A crystal with the wanted net spin moment per atom among films that contain iron

Target: a net spin moment per atom of 1.22 μB, within 0.05 μB, for one of 11 films that contain iron. Calculations are done one at a time with PBE in Quantum ESPRESSO. Known density of states near the Fermi level values for the candidates, from earlier calculations:

```
candidate       crystal structure                    film  DOS within 0.2 eV of the Fermi level (states/eV per atom)
Fe3Ni2(100)                  C2/m                  11.6 Å                                                       1.05
Fe4Ni(001)                 I4/mmm                  21.3 Å                                                       0.99
YFeAsS(100)                P4/nmm                   4.4 Å                                                       0.51
FeNi4(100)                   C2/m                  10.8 Å                                                       1.33
Fe2N(001)                    Pbcn                   7.1 Å                                                       0.98
FeRu2Si(110)              Heusler                   8.3 Å                                                       0.90
FeRu(0001)                      –  9 Å, Fe at the surface                                                       1.52
Fe2SiGe(100)                 P2_1                  13.7 Å                                                       0.92
Fe2Ni9Pt(0001)              P-3m1                  12.4 Å                                                       1.15
FeNi2(110)                 I4/mmm                   7.1 Å                                                       1.09
MgFeB4(11-20)              P6/mmm                   6.0 Å                                                       0.34
```

Earlier results for films that contain iron show that those with a higher density of states near the Fermi level mostly have a larger net spin moment per atom. This guides the choice. For FeNi4(100), taken first, the net spin moment per atom is 1.10 μB. The result is below target. Next comes FeRu(0001), whose density of states near the Fermi level is higher at 1.52 states/eV per atom, and it gives 1.21 μB. It meets the target of 1.22 μB. This is the crystal sought.